The question here is which thickness of a film with (100) faces brings the mean nearest-neighbour distance of Al2Ru (I4/mmm) to 2.5509 Å, within 0.0020 Å. I ran PET-OMAD-S in UPET to find it. The available runs cover 6.2, 9.4, 12.5 and 15.6 Å and nothing in between.

The run at 9.4 Å comes out at 2.5419 Å. The value is too low. With a single run I cannot tell the direction, so I make a second run at 12.5 Å, which gives 2.5519 Å. That is within the tolerance, so I ended the search here after two runs.